The question for GaP (wurtzite) is at which biaxial strain in the (0001) plane its mean nearest-neighbour distance reaches 2.3633 Å, within 0.0010 Å. We answer it with PBEsol calculations in the unnamed code. We can run the calculation at -1.5, -0.75, 0, +0.75 and +1.5 %, but not at settings between these values.

Our first calculation was done at −1.5 %. It gives 2.3294 Å. Our current value was too low. Physics helps here: stretching a crystal usually moves its atoms apart. That fixes the side of the next setting, 0 %, and the run there gave 2.3520 Å. From a linear estimate through the last two points, the target lies near +0.75 %. We ran the closest available setting, +0.75 %, and obtained 2.3638 Å. This lies close enough to the target value of 2.3633 Å, so no further runs are needed.